The task is to determine the pressure that brings the mean nearest-neighbour distance of Sr2AlSbO6 (Fm-3m) to 2.06 Å within 0.01 Å. All runs use PET-OMAD-S in UPET 0.3.1. Only the settings 0, 5, 10, 15 and 20 GPa can be run.

The search starts at 0 GPa, which gives 2.08 Å. Status: too high. Because pressure usually brings the atoms closer together, the search moves to 5 GPa, which yields 2.06 Å. The target of 2.06 Å is met within tolerance, and the search stops here.